Our question: among 14 crystals of space group F-43m, which one has a degree of spin polarisation near the Fermi level of 36.10 %, to within 3.00 %? Each candidate is calculated separately with PBEsol in GPAW.

The table below lists the mean nearest-neighbour distance of each candidate, taken from earlier calculations.

| candidate | mean nearest-neighbour distance (Å) |
|---|---|
| BaTiCuH6 | 1.95 |
| FeCoNi2 | 2.41 |
| SrCaFeBiO6 | 2.10 |
| CuAgRhRu | 2.62 |
| CoNiCuSn | 2.55 |
| MnAgPtPb | 2.85 |
| MnInNiPd | 2.66 |
| ZnNiAuRh | 2.60 |
| CaZrFe4 | 2.61 |
| YNbFe4 | 2.59 |
| YZrFe4 | 2.63 |
| TiNbCo4 | 2.46 |
| MnCoNi2 | 2.42 |
| MnNiAuGe | 2.64 |

Earlier results for crystals of space group F-43m show that those with a larger mean nearest-neighbour distance mostly have a lower degree of spin polarisation near the Fermi level. We can use this to guide our choice.

First up is YZrFe4, for which we obtain 15.67 %.

Since the value falls short, we look for a smaller mean nearest-neighbour distance. TiNbCo4 has 2.46 Å, and its result is 2.87 %.

This is a reminder that a rule of thumb can fail: TiNbCo4 took us further from the target. The mean nearest-neighbour distance is not the only factor, so we keep searching. To bring the value up toward the target, we try SrCaFeBiO6, with a smaller mean nearest-neighbour distance of 2.10 Å. The result is 82.16 %.

If the mean nearest-neighbour distance and the result were linked by a straight line, the target would sit at about 2.31 Å. We choose FeCoNi2, whose mean nearest-neighbour distance of 2.41 Å is closest, and get 65.67 %.

We are above the target, so we go to MnCoNi2, whose mean nearest-neighbour distance of 2.42 Å is larger. This gives 35.96 %.

This crystal matches the target closely enough, and the search is complete.